**Tuning the minimum direct gap of AlGaInN3 (Cm) by biaxial strain in the (010) plane**

The question is which biaxial strain in the (010) plane brings the minimum direct gap of AlGaInN3 (Cm) to 0.92 eV, within 0.03 eV. Each run uses revPBE in SIESTA 5.4.2. The structures used here were relaxed with PBE in advance. Only the settings -2.4, -1.2, 0, +1.2 and +2.4 % are available for runs.

The search starts at 0 % and gets 1.30 eV.

Too high so far. With a single run the direction is unknown, so +2.4 % is tried next: 0.93 eV. That is close enough to 0.92 eV, within tolerance, so no further run is made.